Searching tantalum-doped crystals for a target change in volume per atom

This section searches 11 tantalum-doped crystals for a change in volume per atom of 1.48 %, with a tolerance of 0.06 %. Each candidate is calculated in turn with PBEsol using VASP 6.6.1.

Earlier calculations give the distance to the site's neighbours of each candidate, listed in the following table.

```
candidate  crystal structure                                                                defect  mean distance to neighbours (Å)
W2MoN3                 P-6m2                                            Ta-doped, cell of 24 atoms                            2.176
MoN2                P6_3/mmc                                            Ta-doped, cell of 24 atoms                            2.103
NbB2                  P6/mmm  Ta-doped, +1.2% biaxial strain in the (0001) plane, cell of 24 atoms                            2.431
Re3MoO12                Pmmm                                            Ta-doped, cell of 32 atoms                            1.952
TiWO5                     Cc                                            Ta-doped, cell of 28 atoms                            1.987
Nb2O5                   C2/m                                            Ta-doped, cell of 28 atoms                            1.999
Ti2NbN3               I4/mmm                                            Ta-doped, cell of 30 atoms                            2.117
SnSiO4                C222_1                                            Ta-doped, cell of 24 atoms                            1.849
NbC                   I4/mmm   Ta-doped, −0.8% biaxial strain in the (001) plane, cell of 32 atoms                            2.203
ZrHf3O8                 Amm2                                            Ta-doped, cell of 24 atoms                            1.996
Si2GeSnO8               Immm                                            Ta-doped, cell of 48 atoms                            1.988
```

Within tantalum-doped crystals, earlier results link a larger distance to the site's neighbours to a smaller value of change in volume per atom in most cases. The candidates are chosen accordingly.

The calculation for Ta-doped ZrHf3O8, taken first, yields −0.47 %. Because the result is too low, Ta-doped SnSiO4 is calculated next. Its distance to the site's neighbours of 1.849 Å is smaller, and it yields 7.97 %. A straight line through the previous two results reaches the target at a distance to the site's neighbours of about 1.962 Å. Calculating Ta-doped Re3MoO12, the closest remaining candidate at 1.952 Å, gives 1.44 %. This crystal fulfils the condition, which concludes the search.